This section asks one question. What strain along [001] under uniaxial stress gives MgO2 (Pa-3) a density of 3.35 g/cm³, within 0.01 g/cm³? Runs with PBEsol in the unnamed plane-wave code settle it. The calculations can be done at -3, -1.5, 0, +1.5 and +3 % only.

A first run at 0 % gives 3.30 g/cm³. The current result is too low. Because stretching a crystal usually lowers its density, the search turned to -3 %, which gave 3.35 g/cm³. This is within the tolerance, and the search ends.